# Finding the pressure that gives TiCu (P4/nmm) a target density

Using MACE-MPA-0 as run in MACE, calculations are performed for TiCu (P4/nmm) at several values of the pressure until its density lies within 0.01 g/cm³ of 6.61 g/cm³. It should be kept in mind that the runs are restricted to the settings 0, 1.5, 3, 4.5 and 6 GPa.

The initial run is made at 0 GPa and gives 6.42 g/cm³. So far the value is too low. Since pressure raises the density, the next setting should lie on the side that corrects this, and 1.5 GPa was chosen. It gave 6.49 g/cm³. Drawing a straight line through the last two runs places the target near 4.1 GPa. The closest setting that can be used is 4.5 GPa, and there the result is 6.61 g/cm³. With this result the target of 6.61 g/cm³ is met within the tolerance, and the search ends.